This search covers 10 crystals of space group I4/mmm. The aim is a maximum zone-centre phonon frequency without LO shift of 551.46 cm⁻¹, with a tolerance of 10.00 cm⁻¹, and the maximum zone-centre phonon frequency without LO shift is computed with PBEsol in VASP for one candidate at a time. The table below lists the volume per atom of each candidate, taken from earlier calculations.

```
candidate    volume per atom (Å³)
Mg3Sn2As2O2                17.578
HfTi2N3                    10.120
TaAl2                      16.367
Li3SbO4                     9.174
SmMn2Si2                   15.651
Zr2Au                      20.499
Mg2ZnO3                     9.482
ZrPb2O4                    15.511
Mg3Zn2O5                    9.514
Ca4P2O                     21.178
```

For crystals of space group I4/mmm, previous results suggest that the volume per atom and the maximum zone-centre phonon frequency without LO shift tend to move in opposite directions: a larger volume per atom mostly means a lower maximum zone-centre phonon frequency without LO shift. The search makes use of this.

We started with Zr2Au, which gives 212.70 cm⁻¹. Since the value is too low, we picked Mg3Zn2O5, which has a smaller volume per atom of 9.514 Å³. The result is 608.04 cm⁻¹. The last two results define a straight line that reaches the target at a volume per atom of about 11.086 Å³. Among those left, HfTi2N3 is closest (10.120 Å³), and its result is 621.32 cm⁻¹. Against the rule of thumb, HfTi2N3 takes us further from the target. Clearly the volume per atom is not the only factor. Since the value is too high, we picked ZrPb2O4, which has a larger volume per atom of 15.511 Å³. The result is 550.01 cm⁻¹. This is within the tolerance, so this crystal is the one sought.